## Dependence of the volume per atom of MnC2O6 (P2_1/c) on biaxial strain in the (001) plane

For MnC2O6 (P2_1/c), the biaxial strain in the (001) plane is adjusted until the calculated volume per atom lies within 0.040 Å³ of 13.496 Å³. All runs use r2SCAN+D3(BJ) in VASP. Only the settings -2.4, -1.2, 0, +1.2 and +2.4 % can be computed.

The search begins at 0 %, where the value obtained is 13.334 Å³. It is known that stretching a crystal usually gives it more volume. With the present value too low, the next run uses +2.4 % and gives 13.688 Å³. From the last two runs a linear estimate gives about +1.1 %, so the next run is at +1.2 %, the nearest setting to it. It returns 13.517 Å³. The deviation from 13.496 Å³ is within the tolerance. The search is complete after three runs.

The runs are summarized in the following table, in chronological order.

```
strain (%)	volume per atom (Å³)
0	13.334
2.4	13.688
1.2	13.517
```